## The volume per atom of In2Ge2O7 (Fd-3m) as a function of pressure

Our task is to find the pressure that brings the volume per atom of In2Ge2O7 (Fd-3m) to 10.75 Å³, within 0.01 Å³. Each trial is a calculation with revPBE+D3(BJ), run in CP2K. Only a fixed set of settings can be run: 0, 1.5, 3 and 4.5 GPa.

We start at 0 GPa. The result is 10.83 Å³. Here the result is too high. Since pressure lowers the volume per atom, we can tell where to look rather than guess. The next run uses 3 GPa, and it yields 10.67 Å³. A straight line through the last two runs reaches the target at about 1.5 GPa. The nearest available setting is 1.5 GPa, which gives 10.75 Å³. We are now within the tolerance, and the search is complete.